The task was to determine at which biaxial strain in the (010) plane WPN3 (Amm2) has a density of 6.405 g/cm³ to within 0.010 g/cm³. I answered it with PBEsol runs in VASP. Only the settings -1, 0, +1 and +2 % are open to me for calculations.

At -1 %, the first result was 6.478 g/cm³. So far the result is too high. It is known that stretching a crystal usually lowers its density. On that basis I continued with +1 %, which gave 6.324 g/cm³. A straight line through the last two runs reaches the target at about -0.1 %. The nearest available setting is 0 %, which gave 6.402 g/cm³. The result lies within the tolerance of the target, so no further runs are needed.